In search of the right strain along [110] under uniaxial stress: the minimum direct gap of KMgF3 (cubic perovskite)

Calculations with PBEsol, performed in Quantum ESPRESSO 7.5, are used to locate the strain along [110] under uniaxial stress at which KMgF3 (cubic perovskite) has a minimum direct gap of 7.36 eV, within 0.01 eV. Calculations are available only at the following settings: -1.5, 0, +1.5 and +3 %.

A first calculation at 0 % yields 7.46 eV. Too high, then, though one run cannot tell which way to adjust. A second run at -1.5 % produces 7.48 eV. That moved away from the target. The search therefore turns to the opposite side, at +3 %, which yields 7.25 eV. On a linear estimate from the last two runs, the target lies near +0.8 %. The nearest setting on offer is +1.5 %, with a result of 7.36 eV. The result falls within the tolerance, which concludes the search.